Finding the biaxial strain in the (001) plane that gives BaTiO3 (cubic perovskite) the wanted minimum optical phonon frequency

This entry searches for the biaxial strain in the (001) plane at which the minimum optical phonon frequency of BaTiO3 (cubic perovskite) is 190.01 cm⁻¹, allowing 0.60 cm⁻¹. Rigid-ion Morse calculations in LAMMPS supply the values. Runs are possible only at the following settings: -2, -1, 0, +1 and +2 %.

The run at 0 % comes out at 191.66 cm⁻¹. That is too high. With one run it is not yet clear which way to go, so a second run is made at +2 %. It gives 185.50 cm⁻¹. A straight line through the last two runs reaches the target at about +0.5 %. The nearest available setting is +1 %, which gives 188.75 cm⁻¹. The target of 190.01 cm⁻¹ sits between the results for 0 % and +1 %, two neighbouring settings, and neither result is close enough. So the search stops here without a match. The closest run is +1 %, which gives 188.75 cm⁻¹. A straight line between the two results would cross the target at about +0.6 %.